The task is to find, among 8 crystals of space group Fmm2, a crystal with a density of 2.0 g/cm³ within 0.1 g/cm³. We calculate one candidate after another with optB88-vdW, using SIESTA 5.4.2. For every candidate, the mean atomic mass is already known. The table shows these values.

| candidate | mean atomic mass (u) |
|---|---|
| Si3C | 24.07 |
| Si3Sn | 50.74 |
| Si3Pb | 72.86 |
| Si3Ge | 39.22 |
| Cs2AgAuBr3Cl3 | 91.67 |
| BP | 20.89 |
| Rb2Pt3Se2S2 | 108.69 |
| GaP | 50.35 |

Earlier results show a trend for crystals of space group Fmm2. When their mean atomic mass is higher, their density is mostly higher as well, so I let this guide the choice.

The first candidate is Cs2AgAuBr3Cl3, and its density is 5.0 g/cm³. Since the last value is too high, the next candidate is Si3Ge, with a lower mean atomic mass of 39.22 u. We obtain 2.8 g/cm³. Because the result is too high, we move to a lower mean atomic mass and choose Si3C (24.07 u). Its result is 2.5 g/cm³. With the result above the target, we turn to a lower mean atomic mass. The candidate BP has a mean atomic mass of 20.89 u and gives 2.0 g/cm³. The search stops here, after four runs, because this crystal meets the target closely enough.